**Going through crystals that contain tantalum to match a formation energy**

The goal is to find, among 10 crystals that contain tantalum, one with a formation energy of -3.1614 eV/atom to within 0.1000 eV/atom. We compute the formation energy candidate by candidate, using SevenNet-l3i5 in SevenNet. The table gives the mean atomic mass for all the candidates, known beforehand.

| candidate | mean atomic mass (u) |
|---|---|
| ScTaO4 (I-4m2) | 48.32 |
| RbTaO3 (C2/m) | 62.88 |
| NaTaN2 (R-3m) | 57.99 |
| TaNbAg2O6 (Fm-3m) | 58.56 |
| TaCo3 (Cu3Au type) | 89.44 |
| Y2TaNbO8 (C222) | 48.30 |
| TaWN2 (P-3m1) | 98.20 |
| CaNdTaZnO6 (F-43m) | 52.66 |
| Ta4MoC5 (R-3m) | 87.98 |
| TaAg3 (Cu3Au type) | 126.14 |

So for crystals that contain tantalum, earlier results say the mean atomic mass and the formation energy mostly rise together. A higher mean atomic mass tends to mean a higher formation energy, and we pick on that basis.

Starting with TaAg3, we get a formation energy of 0.5430 eV/atom. That is too high, so a crystal with a lower mean atomic mass comes next: CaNdTaZnO6, with a mean atomic mass of 52.66 u. It gives -2.6225 eV/atom. The result exceeds the target, and the search turns to a lower mean atomic mass. The choice is Y2TaNbO8, at 48.30 u, which yields -3.0889 eV/atom. That matches -3.1614 eV/atom, so the search ends here after three runs.